Targeting a given effective hole mass within crystals of space group Pm

The search covers 15 crystals of space group Pm, looking for an effective hole mass of 0.55 mₑ with a tolerance of 0.04 mₑ. Each candidate is calculated separately with mBJ in VASP 6.6.1. Structural relaxation preceded these calculations and used r2SCAN.

For each candidate, the band gap is known from earlier calculations and appears in the following table.

\begin{tabular}{lr}
\hline
candidate & band gap (eV) \\
\hline
Zn5HgSe6 & 1.90 \\
Al2Ga2PN3 & 1.04 \\
Sc4AlIn3N8 & 2.10 \\
ZrSnPb2O6 & 3.44 \\
AlGa4In3N8 & 1.87 \\
Al6As5P & 2.09 \\
Zn3CdO4 & 2.08 \\
La2Lu2N3F3 & 2.56 \\
MgZn2GaInO6 & 2.39 \\
Sc4GaIn3N8 & 2.16 \\
Mg2Zn5CdO8 & 2.54 \\
KNaH2S2 & 5.41 \\
MgZnCd2O4 & 2.21 \\
YSc3Al2N6 & 1.88 \\
ScGa3N4 & 3.44 \\
\hline
\end{tabular}

Earlier results show a trend among crystals of space group Pm: the band gap and the effective hole mass mostly rise together, so a larger band gap points to a larger effective hole mass. The candidates are chosen accordingly. Al6As5P comes first and gives 0.33 mₑ. The value is too low, which points to a larger band gap. The next candidate, La2Lu2N3F3 at 2.56 eV, gives 1.32 mₑ. A linear estimate from the last two results places the target near a band gap of 2.19 eV. The closest remaining candidate is MgZnCd2O4 (2.21 eV), which yields 1.18 mₑ. This is too high, so a crystal with a smaller band gap is next: Sc4AlIn3N8, with 2.10 eV. It gives 0.58 mₑ. This crystal meets the target of 0.55 mₑ, so the search ends after four runs.